For ZnS (P6_3mc), the biaxial strain in the (0001) plane is sought at which the minimum direct gap comes to 2.026 eV within 0.010 eV. The runs use LDA in SIESTA. The crystal structures were relaxed with r2SCAN beforehand. Calculations are available only at the following settings: -1.6, -0.8, 0, +0.8 and +1.6 %.

The first run, at -0.8 %, gives 2.249 eV. A second run is needed to find the direction, since the value is too high. At +0.8 % it gives 2.134 eV. By a linear estimate, the target lies at about +2.30 %. The next run uses the nearest available setting, +1.6 %, and gives 2.031 eV. The result meets the target of 2.026 eV within the tolerance, so no further run is needed. The search took three runs.

The table lists each of these runs in sequence.

| strain (%) | minimum direct gap (eV) |
|---|---|
| -0.8 | 2.249 |
| 0.8 | 2.134 |
| 1.6 | 2.031 |